Target: a minimum direct gap of 5.550 eV, within 0.003 eV, for MgAl2O4 (spinel). Setting varied: strain along [110] under uniaxial stress. Method: optB88-vdW in SIESTA 5.4.2. The crystal structures were relaxed beforehand with r2SCAN. The accessible settings are limited to -1, 0, +1 and +2 %.

Starting at 0 %, the value is 5.542 eV. This is too low, and a single run does not show which way to go. A second run at +1 % gives 5.454 eV. The change went the wrong way, so the next run is at -1 %, on the opposite side, yielding 5.549 eV. The result lies close enough to 5.550 eV, within the tolerance, and the search is complete.